For Nb8In (I4/mmm), the thickness of a film with (100) faces is sought at which the mean nearest-neighbour distance equals 2.768 Å, with a tolerance of 0.001 Å. The values are obtained from calculations with PET-OMAD-S in UPET. Only the settings 4.9, 9.8, 14.7 and 19.7 Å are accessible to calculation.

A first calculation is carried out at 9.8 Å and returns 2.719 Å. As the value is too low and the direction of change is not yet known, a second run at 19.7 Å is performed, with a result of 2.770 Å. Since the runs at 9.8 Å and 19.7 Å enclose the target, a setting between them, 14.7 Å, is chosen next. It yields 2.768 Å. This value lies within the tolerance, and the search concludes.